**Adjusting pressure to reach a specified lattice parameter a in ZnHgTeS (R3m)**

Target: a lattice parameter a of 4.171 Å (tolerance 0.008 Å) for ZnHgTeS (R3m), to be reached by adjusting the pressure. Method PET-MAD-S 1.6, code UPET 0.3.1. Calculations are limited to 0, 2, 4, 6 and 8 GPa.

At 0 GPa, the result is 4.266 Å.

The current value is too high. Since pressure usually shortens the lattice parameters, the next run uses 4 GPa, which gives 4.168 Å. This is within the tolerance, and the search ends after two runs.